Using PBEsol in VASP 6.6.1, we calculate the formation energy of 16 crystals that contain aluminium one by one until one reaches -0.23 eV/atom within 0.05 eV/atom.

Earlier calculations have already provided the volume per atom of every candidate:

| candidate | structure | volume per atom (Å³) |
|---|---|---|
| Sc3Al3Ga2N8 | P3m1 | 12.06 |
| Al3Cu | P-6m2 | 14.80 |
| Al5InAs2P4 | P1 | 21.96 |
| Al5SbAs2P2 | I-4m2 | 23.04 |
| Al2AsN | P3m1 | 15.92 |
| Zr3Hf4Al | P-6m2 | 21.09 |
| Al5InN6 | P4/mmm | 9.17 |
| Al3Cu3Ru4 | C2/m | 12.82 |
| Al3Ga3PN5 | P1 | 12.20 |
| Sc2AlSb3 | P-6m2 | 24.51 |
| Al2In2SbAs3 | Pmm2 | 26.89 |
| Al2AsP | P-4m2 | 21.65 |
| Al5BAs6 | P3m1 | 21.41 |
| AlGaBi2 | P4/mmm | 24.54 |
| AlAuS3 | Cc | 19.42 |
| Sc2TiAlO6 | Fm-3m | 10.18 |

For crystals that contain aluminium, earlier results link a larger volume per atom mostly to a higher formation energy. The next candidate is chosen accordingly.

1. The first calculation, for Sc2AlSb3, gives -0.53 eV/atom.
2. The value falls short, so we choose a larger volume per atom. Al2In2SbAs3, with 26.89 Å³, gives -0.23 eV/atom.

This crystal fits the target within tolerance, so the search stops here.